Which of the crystals that contain fluorine reaches the target density

We ask which of 9 crystals that contain fluorine has a density of 4.1 g/cm³, within 0.2 g/cm³, and calculate the density one candidate at a time with PBE in VASP 6.6.1. The known mean atomic mass of all candidates appears in the table below.

| candidate | mean atomic mass (u) |
|---|---|
| MoF (P4/mmm) | 57 |
| Ni3F2 (P-3m1) | 43 |
| Bi3F (Cmmm) | 161 |
| HoAuF4 (P-1) | 73 |
| KLiF2 (R-3m) | 21 |
| MnF2 (P4mm) | 31 |
| Zr3F2 (P6/mmm) | 62 |
| HgF2 (fluorite) | 80 |
| NaF (Pmmn) | 21 |

The search draws on earlier results for crystals that contain fluorine, in which the density is mostly higher where the mean atomic mass is higher. The search starts with NaF and yields 2.7 g/cm³. The result falls short of the target. We therefore pick Ni3F2, whose mean atomic mass is higher at 43 u, and obtain 6.0 g/cm³. A linear estimate from the last two results suggests a mean atomic mass of about 30 u. Among those left, MnF2 is nearest, at 31 u. Its result is 3.7 g/cm³. After three runs, the search ends without a match. The results so far and the search rule place the mean atomic mass of the wanted crystal between 31 u and 43 u, yet none of the untried candidates falls in that range. The closest result belongs to MnF2, at 3.7 g/cm³.